Here the task is to pick, out of 11 crystals of space group P2/m, one whose band gap is 1.86 eV, within 0.07 eV. Each candidate is run separately with r2SCAN in GPAW.

For all candidates, the mean atomic mass is known beforehand:

```
candidate,mean atomic mass (u)
ZrHf3Sn4S16,67.27
NbVMo2Se8,80.63
YSc5N6,33.14
Si3Ge,39.22
Y2Sc2AlInN6,41.13
InAu2PdSn4,136.25
RuW3,163.15
Co2CuPtO4,55.06
TiGe3O8,32.81
Ti3TaNb2C6,48.54
ZrHf3O8,62.89
```

Earlier results for crystals of space group P2/m show that those with a higher mean atomic mass mostly have a smaller band gap, which helps guide the choice.

The first candidate is RuW3, and its band gap comes out as 0.00 eV. Since the result is below the target, I picked NbVMo2Se8, with a lower mean atomic mass of 80.63 u, and got 0.00 eV. Too low. Moving to a lower mean atomic mass, the next candidate is TiGe3O8 at 32.81 u, giving 1.82 eV. This crystal matches 1.86 eV within tolerance, which ends the search.